### Search over biaxial strain in the (001) plane for a target density of CsCdCl3 (cubic perovskite)

I searched for the biaxial strain in the (001) plane that gave CsCdCl3 (cubic perovskite) a density of 3.86 g/cm³ within 0.01 g/cm³, calculating each setting with PBE in VASP 6.6.1. The calculations could only be run at -3, -1.5, 0, +1.5 and +3 %.

The first run, at +3 %, gave 3.71 g/cm³.

The result so far was too low, and stretching a crystal usually lowers its density. That pointed to +1.5 % as the next setting, which gave 3.79 g/cm³.

A straight line through the last two runs reached the target at about +0.2 %. The nearest available setting was 0 %, which gave 3.86 g/cm³.

The result was within the tolerance, which ended the search after three runs.